The aim is to find, among 9 crystals that contain magnesium, a crystal with an effective hole mass of 0.63 mₑ, allowing 0.06 mₑ. Calculations with PBEsol+D3(BJ) in SIESTA are done for one candidate after another. The geometries were taken from an earlier relaxation with PBEsol. For each candidate, the table below lists the band gap obtained in earlier calculations.

| candidate | structure | band gap (eV) |
|---|---|---|
| Mg2SiSnN4 | I-4 | 2.24 |
| Mg2Al3InO8 | Cm | 2.95 |
| MgAl2C2 | P-3m1 | 1.63 |
| Mg4ZnSnO6 | P2/m | 1.00 |
| Mg2Zn3O5 | Cm | 1.63 |
| MgZnCd3Te5 | R3m | 0.99 |
| MgZn6O7 | R3m | 0.99 |
| SrMgF4 | P4/mmm | 5.67 |
| MgZn5O6 | R3 | 1.23 |

Earlier results for crystals that contain magnesium show that those with a larger band gap mostly have a larger effective hole mass. This trend guides the choice among the candidates.

Starting with Mg2Zn3O5, we obtain an effective hole mass of 0.78 mₑ.

Being above the target, this result leads us to MgZn5O6, which has a smaller band gap of 1.23 eV. The calculation returns 0.60 mₑ.

Since this result falls within the tolerance, this is the crystal that was sought, found after two runs.